# Screening crystals that contain aluminium for minimum optical phonon frequency

This entry seeks, among 11 crystals that contain aluminium, one with a minimum optical phonon frequency of 64.94 cm⁻¹, within 8.00 cm⁻¹. The minimum optical phonon frequency is calculated for one candidate at a time with PBEsol in Quantum ESPRESSO. From earlier calculations, the bulk modulus of every candidate is already known:

| candidate | structure | bulk modulus (GPa) |
|---|---|---|
| NbAlIr2 | P4/mmm | 267.2 |
| YScAl2N4 | R3m | 212.7 |
| LiAlAu2 | Heusler | 114.5 |
| TiAlN2 | P4/mmm | 274.1 |
| VAl | Cmmm | 154.1 |
| Al2CdTe4 | I-4 | 30.2 |
| ZnAlPd | half-Heusler | 113.5 |
| Y2ScAlO6 | P-6m2 | 171.7 |
| TiAl2Ru | F-43m | 172.2 |
| Al5As4P | R3m | 74.7 |
| LiAlO2 | R-3m | 147.6 |

Within crystals that contain aluminium, earlier results link a higher bulk modulus to a higher minimum optical phonon frequency in most cases, which guides the choice of candidates.

The search opens with VAl, whose minimum optical phonon frequency comes out as 218.37 cm⁻¹.

Since the result exceeds the target, Al2CdTe4 follows, its bulk modulus being lower at 30.2 GPa. The result is 50.90 cm⁻¹.

Since the result falls short of the target, ZnAlPd follows, its bulk modulus being higher at 113.5 GPa. The result is 183.57 cm⁻¹.

With the result too high, Al5As4P is chosen for its lower bulk modulus of 74.7 GPa. It returns 51.92 cm⁻¹.

Search outcome: based on the results so far and the rule that guided the search, the wanted crystal should have a bulk modulus between 74.7 GPa and 113.5 GPa. None of the untried candidates falls in that range. The closest result was that of Al5As4P, at 51.92 cm⁻¹.